The target is a substitution energy of −1.346 eV, with a tolerance of 0.060 eV. There are 9 aluminium-doped crystals to choose from. We calculate them one at a time, with PBEsol in VASP.

Earlier calculations give the change in volume per atom of each candidate. The table below lists these values.

```
candidate  crystal structure                      defect  change in volume (%)
CaHg               CsCl type  Al-doped, cell of 32 atoms                 −0.11
InNi6As               P4/mmm  Al-doped, cell of 32 atoms                 −1.61
ZrCo2Si2              I4/mmm  Al-doped, cell of 25 atoms                  1.00
Cs2SiSe4                C2/m  Al-doped, cell of 28 atoms                 −0.90
ZnCdSeS                 P3m1  Al-doped, cell of 36 atoms                  0.83
GaIn3As4                 R3m  Al-doped, cell of 32 atoms                 −0.01
Si7Ge                    R3m  Al-doped, cell of 32 atoms                  0.49
Zr2HfSiO8                I-4  Al-doped, cell of 48 atoms                  0.39
ZnSiAs2                I-42d  Al-doped, cell of 32 atoms                  0.55
```

Here is a useful pattern from earlier results. Among aluminium-doped crystals, the substitution energy is mostly higher when the change in volume per atom is larger. This guides the search. The search starts at Al-doped Cs2SiSe4. There the substitution energy is 0.283 eV. This result is too high. So we pick a crystal with a smaller change in volume per atom. We choose Al-doped InNi6As, whose change in volume per atom is −1.61 %. It gives −1.386 eV. That is a match. The crystal meets the target of −1.346 eV, and the search ends after two runs.